Calculations with PBE+D3, performed in SIESTA, are used to find the strain along [100] under uniaxial stress that brings the volume per atom of Ga3In2As5 (C2) to 25.74 Å³ within 0.02 Å³. Runs are possible at -3.6, -2.4, -1.2 and 0 % only, and no other settings were considered.

At -3.6 %, a value of 25.48 Å³ is obtained.

It is known that stretching a crystal usually gives it more volume. With the value so far too low, -2.4 % was therefore calculated next, giving 25.61 Å³.

The last two runs define a straight line that meets the target near -1.2 %. The closest setting that can be used is -1.2 %, which gives 25.75 Å³.

The result therefore agrees with the target of 25.74 Å³ within the tolerance, so no further runs were made. In total, three runs were required.